**Searching crystals that contain chlorine for a wanted density**

Which of 10 crystals that contain chlorine has a density of 3.400 g/cm³, within 0.070 g/cm³? To find out, we run r2SCAN calculations in GPAW 26.7.0, one candidate per run. The table gives the mean atomic mass for all the candidates, known beforehand.

| candidate | mean atomic mass (u) |
|---|---|
| VCl (rock salt) | 43.20 |
| KPbCl3 (cubic perovskite) | 70.53 |
| SrHCl (P6_3/mmc) | 41.36 |
| CsCl (CsCl type) | 84.18 |
| Y3BiCl12 (Im-3m) | 56.32 |
| HfCl2 (fluorite) | 83.13 |
| ScCl3 (ReO3 type) | 37.83 |
| Cs2SnBr5Cl (I4mm) | 91.06 |
| Li2BrCl (P3m1) | 32.31 |
| BaPCl (Cc) | 67.92 |

So for crystals that contain chlorine, earlier results say the mean atomic mass and the density mostly rise together. A higher mean atomic mass tends to mean a higher density, and we pick on that basis.

1. Starting with Cs2SnBr5Cl, we get a density of 4.199 g/cm³.
2. That is too high, so a crystal with a lower mean atomic mass comes next: HfCl2, with a mean atomic mass of 83.13 u. It gives 6.877 g/cm³.
3. So HfCl2 is a step the wrong way, which tells us there's more to this than the mean atomic mass. Since the result lies above the target, a crystal with a lower mean atomic mass is taken next: Li2BrCl, at 32.31 u, which gives 2.339 g/cm³.
4. A straight line through the last two results puts the target at a mean atomic mass of about 44.19 u. Of the candidates left, VCl is nearest, at 43.20 u, and gives 3.747 g/cm³.
5. Drawing a straight line through these two points, the target falls near a mean atomic mass of 40.52 u. Closest among the remaining crystals is SrHCl (41.36 u), which gives 3.447 g/cm³.

Here we have it: this crystal is the one we wanted.